The aim is to find the biaxial strain in the (0001) plane giving Mo2Se3S (P-6m2) an effective hole mass of 1.331 mₑ, accurate to 0.020 mₑ. Each run is a PBE+D3(BJ) calculation in VASP. We can run calculations at -1.5, -0.75, 0, +0.75 and +1.5 % and at no other settings.

We start at -0.75 %, which gives 1.202 mₑ. That falls short of the target. To find out which way to go, we add a run at -1.5 %, and it gives 1.333 mₑ. That is close enough to the target of 1.331 mₑ, and the search stops after two runs. An interpolation between the runs puts exactly 1.331 mₑ at roughly -1.489 %.